The question is at which biaxial strain in the (0001) plane the volume per atom of ZnBeS2 (P3m1) reaches 16.3 Å³, within 0.1 Å³, and PBEsol calculations in VASP 6.6.1 are used to find it. Runs are only possible at -3, -1.5, 0, +1.5 and +3 %, so the answer has to come from one of those settings.

At 0 %, the first result is 16.7 Å³.

The value so far is too high, and since stretching a crystal usually gives it more volume, the next setting to try is -3 %, which gives 15.9 Å³.

A straight line through the last two runs reaches the target at about -1.5 %. The nearest available setting is -1.5 %, which gives 16.3 Å³.

That meets the target within the tolerance, so we can stop here.